For La2O3 (P6/mmm), runs with r2SCAN in VASP were used to locate the biaxial strain in the (0001) plane that gives a mean nearest-neighbour distance of 2.439 Å ± 0.002 Å. Results exist for the settings -2, -1, 0, +1 and +2 % only. Intermediate settings were not computed.

Starting at −1 %, the value obtained is 2.448 Å. As stretching a crystal usually moves its atoms apart, and the value obtained so far was too high, the search continued with −2 %. The result was 2.438 Å. With this result the target of 2.439 Å is met within the tolerance, and the search ends. An interpolation between the runs places the exact value of 2.439 Å near −1.90 %.